**How we picked a crystal by its electron affinity from films that contain oxygen**

Here the task was to find, among 9 films that contain oxygen, a crystal with an electron affinity of 4.972 eV (tolerance 0.100 eV). We worked through them one by one with PBE+D3 calculations in Quantum ESPRESSO. We did not relax the structures in these runs. That had been done beforehand with PBE. The table below gave the band gap for every candidate, taken from earlier calculations.

| candidate | crystal structure | film | band gap (eV) |
|---|---|---|---|
| MgZn2O3(010) | Imm2 | 19.6 Å | 1.527 |
| GeO2(001) | P4_2/mnm | 4.4 Å | 0.600 |
| SiO2(0001) | P3_221 | 18.4 Å | 3.674 |
| SiGeO4(010) | Cmmm | 9.3 Å | 1.842 |
| Lu2O3(0001) | P-3m1 | 17.3 Å | 3.960 |
| Cd2As2O7(110) | C2/m | 16.7 Å | 1.787 |
| MgZnO2(10-10) | R-3m | 5.3 Å | 1.080 |
| ZnO(10-10) | wurtzite | 14.2 Å | 0.857 |
| NaBiO2(001) | C2/c | 9.6 Å | 1.928 |

We relied on a trend from earlier results for films that contain oxygen: a larger band gap mostly came with a smaller electron affinity.

We started with MgZn2O3(010), which gave 4.581 eV. To bring the value up, the next pick had a smaller band gap. It was MgZnO2(10-10), whose band gap was 1.080 eV, and the result was 3.776 eV. The result for MgZnO2(10-10) moved away from the target, against the rule of thumb, so band gap was not all that mattered. We went on with the search. With the result below the target, we chose GeO2(001), which had a smaller band gap at 0.600 eV, and got 6.340 eV. We drew a straight line through the last two points, which hit the target at a band gap of about 0.856 eV. The closest remaining candidate was ZnO(10-10) (0.857 eV), and it came out at 4.981 eV. That matched 4.972 eV, which made this the crystal we had been after.